### Data for crystals of space group P3m1: locating a given elastic constant C13

Among 10 crystals of space group P3m1, one with an elastic constant C13 of 12 GPa is wanted, to within 2 GPa. The elastic constant C13 is obtained for each candidate in turn with PET-OMAD-S, using UPET.

For each candidate, the mean nearest-neighbour distance is already known from previous calculations and is tabulated below.

```
candidate   mean nearest-neighbour distance (Å)
BeCd3TeSe3                                2.503
Ge4PbC3                                   1.977
Zn2HgTe2Se                                2.567
SiSn7                                     2.735
Si2Ge                                     2.374
Al2InSb3                                  2.688
Mg2AsI                                    2.609
TaGe2Sn                                   2.543
Ta2V3MoC6                                 2.116
Al3Sb2P                                   2.512
```

For crystals of space group P3m1, previous results indicate that the mean nearest-neighbour distance and the elastic constant C13 tend to move in opposite directions, a larger mean nearest-neighbour distance mostly accompanying a lower elastic constant C13. The next candidate is chosen with this in mind. For Si2Ge, the first candidate, the elastic constant C13 comes out at 41 GPa. This is too high, so the next candidate has a larger mean nearest-neighbour distance: BeCd3TeSe3, with 2.503 Å. It gives 36 GPa. Too high, so the search moves to a larger mean nearest-neighbour distance. Mg2AsI, at 2.609 Å, yields 13 GPa. This crystal matches the target within the tolerance and is the one sought.